# Setting the strain normal to the plane of SnGeSiC (R3m) through the choice of biaxial strain in the (10-10) plane

Find the biaxial strain in the (10-10) plane for which the strain normal to the plane of SnGeSiC (R3m) is -0.967 %, to within 0.200 %. The strain normal to the plane comes from PBE calculations in VASP. The available settings are -2.4, -1.2, +1.2 and +2.4 %. There are no runs at any other setting.

The first calculation, at -2.4 %, yields 2.425 %. The value so far is too high. Since a crystal that is stretched in a plane usually gets thinner across it, the next setting to try is +1.2 %, on the side that this points to. It gives -0.873 %. That is within the tolerance, so the search stops here.